# Finding a crystal with a given Debye temperature among crystals that contain copper

Using SevenNet 0.13.0 with SevenNet-0, the Debye temperature was computed candidate by candidate to find which of 11 crystals that contain copper comes to 283.49 K within 7.00 K. The table that follows gives the mean atomic mass of each candidate, known in advance.

\begin{tabular}{lrr}
\hline
candidate & structure & mean atomic mass (u) \\
\hline
Mg2Cu3O5 & Imm2 & 31.9 \\
NiCuRh & P3m1 & 75.0 \\
CuSbTe2 & P-4m2 & 110.1 \\
CoCuPtRu & P4mm & 104.7 \\
Mg5CuO6 & C2/m & 23.4 \\
Cu2AgRu & P3m1 & 84.0 \\
Zn2AlCuTe4 & Ama2 & 91.5 \\
Ni2CuS4 & spinel & 44.2 \\
MgCu2SiSe2S2 & Fmm2 & 50.2 \\
Zn4CuO5 & I-4m2 & 40.5 \\
ZnCuO2 & P4/mmm & 40.2 \\
\hline
\end{tabular}

The choice of candidates was guided by earlier results for crystals that contain copper, in which those with a higher mean atomic mass mostly show a lower Debye temperature. First in line is Mg2Cu3O5, yielding 295.79 K. The value lies above the target. The search therefore moves to ZnCuO2, whose mean atomic mass of 40.2 u is higher, and obtains 280.97 K. The search thus ends with this crystal, which meets the target within the tolerance.